**How the biaxial strain in the (0001) plane can bring GaInAsP (P3m1) to a wanted mean nearest-neighbour distance**

The aim of this part is to find the biaxial strain in the (0001) plane at which the mean nearest-neighbour distance of GaInAsP (P3m1) reaches 2.454 Å, to within 0.001 Å, using PBEsol calculations in VASP. Only the settings -2.4, -1.6, -0.8 and 0 % were available for the runs.

The first run, at 0 %, gives 2.472 Å.
It is known that stretching a crystal usually moves its atoms apart. As the current value was too high, this pointed towards -1.6 %, and that run returned 2.454 Å.
That is within the tolerance, so this run concluded the search.